The aim is to determine the strain along [100] under uniaxial stress for which MnFe2Ni3 (C2/m) attains a mean nearest-neighbour distance of 2.41 Å, within a tolerance of 0.01 Å. The calculations are carried out in VASP with PBEsol. Calculations are available only at the following settings: -3, -2, -1 and 0 %.

The first run, at 0 %, gives 2.45 Å. So far the result is too high. It is known that stretching a crystal usually moves its atoms apart. The search therefore moves to −2 %, which yields 2.43 Å. The direction of the last step was correct, but its size was too small. Continuing in the same direction, the run at −3 % gives 2.41 Å. This value meets the target of 2.41 Å within the tolerance, which concludes the search.